The question is which of 12 crystals that contain zinc has a volume per atom of 11.14 Å³, within 0.40 Å³. The volume per atom is calculated for one candidate at a time with PBE+U in VASP. The candidates and their known mean atomic masses are:

| candidate | mean atomic mass (u) |
|---|---|
| MnZnBi2O6 (R3) | 63.4 |
| Zn2CoSb2O8 (C2/c) | 43.2 |
| La2Zn2CrO7 (P-42_1m) | 47.7 |
| VZnCdO4 (P4_322) | 41.8 |
| Gd3Zn4Ge4 (Immm) | 93.1 |
| Na2Zn2Co4O7 (P4_2nm) | 35.0 |
| Rb4ZnCo3F12 (Cmmm) | 40.6 |
| ZnCrNiO4 (Imma) | 34.3 |
| MgZnCdSnO4 (Pmmm) | 48.1 |
| Zn2Cr3CoO8 (C2/m) | 33.8 |
| Cs2Zn2Fe4O7 (P4_2/mnm) | 48.8 |
| Eu2Zn11Cd6 (R-3m) | 89.3 |

For crystals that contain zinc, earlier results suggest that a higher mean atomic mass mostly goes with a larger volume per atom, and the choice of candidates follows this.

The first candidate is Eu2Zn11Cd6, and its volume per atom comes out as 19.66 Å³.

Above target. The next choice is Zn2Cr3CoO8, with a lower mean atomic mass of 33.8 u, giving 10.57 Å³.

A straight line through the last two results puts the target at a mean atomic mass of about 37.3 u. Of those left, Na2Zn2Co4O7 comes nearest (35.0 u). It gives 12.90 Å³.

Since the value is too high, a lower mean atomic mass is needed. ZnCrNiO4 has 34.3 u and gives 10.61 Å³.

Summary after four runs: the search found no crystal. With 11.14 Å³ as the target, the search rule and the results in hand place the wanted mean atomic mass between 34.3 u and 35.0 u, and no remaining candidate has a value there. The closest result was 10.61 Å³, for ZnCrNiO4.